This section describes a search for the isotropic strain that brings the volume per atom of Cu (fcc) to 11.26 Å³, within a tolerance of 0.07 Å³. All runs used LDA in the unnamed plane-wave code. Only the settings -3, -2.5, -2, -1.5, -1, -0.5, 0, +0.5, +1, +1.5, +2, +2.5 and +3 % are accessible in these calculations.

We started at 0 %, which gives 10.89 Å³. Our value is too low. We know that a stretched lattice has more volume per atom, so the next setting to try is +1.5 %, and it yields 11.39 Å³. The linear estimate based on the last two runs is about +1.11 %. At +1 %, the nearest setting available, the result is 11.22 Å³. This value is close enough to the target of 11.26 Å³, and no further runs are needed.